Calculations with revPBE in SIESTA, one candidate at a time, should find which of 12 films with (110) faces has a work function of 3.2 eV within 0.1 eV. We know the mean nearest-neighbour distance of each candidate from earlier calculations, and the table shows these values.

```json
[
  {"candidate": "LaMgAlAu(110)", "crystal structure": "F-43m", "film": "10.2 Å", "mean nearest-neighbour distance (Å)": 2.981},
  {"candidate": "W(110)", "crystal structure": "bcc", "film": "4.5 Å", "mean nearest-neighbour distance (Å)": 2.627},
  {"candidate": "La3InCu6Au2(110)", "crystal structure": "–", "film": "7 Å, Au at the surface", "mean nearest-neighbour distance (Å)": 2.802},
  {"candidate": "AlNi(110)", "crystal structure": "CsCl type", "film": "4.1 Å", "mean nearest-neighbour distance (Å)": 2.498},
  {"candidate": "LiAg(110)", "crystal structure": "CsCl type", "film": "11.2 Å", "mean nearest-neighbour distance (Å)": 2.753},
  {"candidate": "TiZn2Ni2Au(110)", "crystal structure": "P4mm", "film": "6.3 Å", "mean nearest-neighbour distance (Å)": 2.534},
  {"candidate": "PdSn4(110)", "crystal structure": "Ccce", "film": "8.6 Å", "mean nearest-neighbour distance (Å)": 2.779},
  {"candidate": "La3Sc2InCu6(110)", "crystal structure": "–", "film": "7 Å, Sc at the surface", "mean nearest-neighbour distance (Å)": 2.872},
  {"candidate": "BP(110)", "crystal structure": "zinc blende", "film": "4.8 Å", "mean nearest-neighbour distance (Å)": 1.953},
  {"candidate": "La3InCu6Pd2(110)", "crystal structure": "–", "film": "7 Å, Pd at the surface", "mean nearest-neighbour distance (Å)": 2.780},
  {"candidate": "TiN(110)", "crystal structure": "rock salt", "film": "5.9 Å", "mean nearest-neighbour distance (Å)": 2.026},
  {"candidate": "LaInCu2(110)", "crystal structure": "–", "film": "7 Å, In at the surface", "mean nearest-neighbour distance (Å)": 2.842}
]
```

Earlier results for films with (110) faces guide the search. In these crystals, the work function is mostly smaller when the mean nearest-neighbour distance is larger.

1. We begin with La3InCu6Au2(110) and obtain 2.5 eV.
2. The value falls short, so the search moves to a smaller mean nearest-neighbour distance. W(110), at 2.627 Å, returns 4.3 eV.
3. The last two points, on a straight line, place the target near a mean nearest-neighbour distance of 2.734 Å. We choose LiAg(110), whose mean nearest-neighbour distance of 2.753 Å comes closest, and obtain 3.2 eV.

So the search ends here, with the crystal it looks for.